**Locating a wanted mean nearest-neighbour distance among crystals that contain antimony**

This section seeks, among 11 crystals that contain antimony, a crystal whose mean nearest-neighbour distance equals 2.53 Å to within 0.01 Å, with each candidate calculated in turn using PET-OMat-S+D3(BJ) as implemented in UPET. Each candidate's mean atomic mass is available beforehand and is given in the following table.

```
candidate     structure  mean atomic mass (u)
BiSbS2I2         Pmn2_1                108.11
Sb4S4I3Br            Pm                 89.66
GaIn2Sb3           P3m1                110.77
Y3Al3Sb2N8           Pm                 43.95
Al4Ga2Sb4AsP       P3m1                 70.03
InAlSb2            P3m1                 96.33
AlGaSbAs           Pmm2                 73.35
Bi3SbI12             R3                141.97
AlSb           wurtzite                 74.37
Al3SbAs2          I-4m2                 58.76
SbSBr              Pnma                 77.91
```

Earlier results for crystals that contain antimony show that those with a higher mean atomic mass mostly have a larger mean nearest-neighbour distance, and this trend guides the choice of candidates.

1. For the first candidate, BiSbS2I2, the result is 2.77 Å.
2. With the value too high, the next choice is SbSBr, which has a lower mean atomic mass of 77.91 u and gives 2.66 Å.
3. The result lies above the target, so the next candidate should have a lower mean atomic mass. This is Al3SbAs2, whose mean atomic mass is 58.76 u, and it yields 2.50 Å.
4. A straight line through the last two results puts the target at a mean atomic mass of about 62.35 u. Among the remaining candidates, Al4Ga2Sb4AsP comes nearest, with 70.03 u, and it gives 2.53 Å.

This crystal is therefore the one that was sought, and the search ends here.